## Setting the band gap of ScNbGe2O6 (Amm2) by varying the biaxial strain in the (001) plane

The aim is the biaxial strain in the (001) plane at which ScNbGe2O6 (Amm2) has a band gap of 4.665 eV, to within 0.004 eV. Calculations use GLLB-SC in GPAW. The calculations start from structures already relaxed with PBE. The available settings are -3, -2, -1 and 0 %. No other setting can be run.

First, −3 %: the run gives 4.613 eV. The search began at the limit of the available settings, and the result there was too low. With only one direction left open, the next run took −2 % and returned 4.638 eV. A linear estimate puts the target at roughly −0.9 %, so the next run is at −1 %, the closest setting. It gives 4.664 eV. That result is within the tolerance, and the search stops after three runs.